A search over strain along [1-100] under uniaxial stress for the wanted band gap of SiC (R3m)

Here is the question. At which strain along [1-100] under uniaxial stress does the band gap of SiC (R3m) reach 1.476 eV, within 0.020 eV? We answer it with WC calculations in SIESTA. All structures had already been relaxed with PBEsol. The values here were calculated on those structures. There are runs at -3, -2, -1 and 0 %. Those are the only settings we can use.

At 0 %, the first run gives 1.768 eV.

With the extreme setting yielding an excessive value in the first run, the remaining candidates all lie on a single side. The subsequent calculation at -2 % returns 1.483 eV.

This meets the target 1.476 eV within the tolerance. No more runs are needed.